Screening of crystals that contain magnesium for a target longitudinal speed of sound

Among 14 crystals that contain magnesium, one with a longitudinal speed of sound of 3.153 km/s, within 0.200 km/s, is to be found. Candidates are calculated one at a time with MACE-MPA-0 in MACE.

Listed below is the mean atomic mass of each candidate, known beforehand.

| candidate | structure | mean atomic mass (u) |
|---|---|---|
| MgZn5Al3GaO12 | Cm | 31.5 |
| Mg2Si | antifluorite | 25.6 |
| Mg4ZnO5 | I4/m | 24.3 |
| MgZnAlCuTe4 | I-4 | 86.3 |
| Mg2ZnCdO4 | Pm | 36.3 |
| MgZn6CdO8 | Cm | 41.1 |
| Na2MgSiO4 | C222_1 | 20.3 |
| MgAlGa3CdSe8 | R3m | 71.8 |
| Mg7ZnSe8 | Cmmm | 54.2 |
| MgHgTe2 | P6_3mc | 120.0 |
| MgMoPb2O6 | Fm-3m | 63.1 |
| MgHfSi | P6_3/mmc | 77.0 |
| LuMgZn2 | Heusler | 82.5 |
| Mg2SiGeO6 | C2/m | 24.5 |

The choice was guided by earlier results for crystals that contain magnesium: where the mean atomic mass is higher, the longitudinal speed of sound is mostly lower. For MgZn6CdO8, taken first, the longitudinal speed of sound is 5.561 km/s. Since the last value exceeds the target, a candidate with a higher mean atomic mass is chosen. MgZnAlCuTe4 (86.3 u) gives 3.789 km/s. The value lies above the target. A higher mean atomic mass is therefore sought, and MgHgTe2, at 120.0 u, gives 3.056 km/s. This crystal meets the target. The search was completed in three runs.